We ask at which biaxial strain in the (0001) plane the Fermi velocity of ScVAs2 (R-3m) reaches 2.029 ×10⁵ m/s, within 0.004 ×10⁵ m/s. PBEsol calculations in VASP answer this. Calculations are available only at -1.6, -0.8, 0, +0.8 and +1.6 %.

The first run, at 0 %, gives 2.060 ×10⁵ m/s. This is too high. One run does not show which way to go. A second run at -0.8 % gives 2.037 ×10⁵ m/s. The last step went the right way but not far enough. The next run, at -1.6 %, gives 2.027 ×10⁵ m/s. It matches the target of 2.029 ×10⁵ m/s within the tolerance. No further runs are needed.

The following table gives every run in sequence.

| strain (%) | mean Fermi velocity (×10⁵ m/s) |
|---|---|
| 0 | 2.060 |
| -0.8 | 2.037 |
| -1.6 | 2.027 |